Adjusting biaxial strain in the (10-10) plane to reach a target minimum optical phonon frequency for BaAlSiH (P3m1)

Goal: a minimum optical phonon frequency of 137.2 cm⁻¹ for BaAlSiH (P3m1), within 0.7 cm⁻¹, by adjusting the biaxial strain in the (10-10) plane. All runs use PBEsol in VASP. The workflow only runs at a fixed set of settings, so I can choose among 0, +1, +2 and +3 % and no other values.

The run at 0 % comes first and gives 146.8 cm⁻¹.

Because the first run, at the end of the range, gave a value that was too high, I could only move in one direction. I chose +2 % and obtained 137.0 cm⁻¹.

The search is complete after two runs, as the result falls within the tolerance.